Finding the biaxial strain in the (0001) plane that gives Cd2SeS (R3m) the wanted band gap

For Cd2SeS (R3m), we search for the biaxial strain in the (0001) plane that gives a band gap of 0.587 eV within 0.004 eV, calculating each setting with PBEsol in VASP 6.6.1. Keep in mind that calculations are available only at -3, -2, -1 and 0 %, so the answer has to be one of these settings.

We start at 0 % and obtain 0.596 eV. Result of the first run, at an extreme setting: too high. Settings on one side are therefore excluded, and -1 % is run next. It gives 0.576 eV. The search ends without a match. The neighbouring settings -1 % and 0 % give results on either side of 0.587 eV, and both fall outside the tolerance. Of the two, 0 % comes closest, at 0.596 eV. Interpolating linearly between them puts the target at about -0.4 %.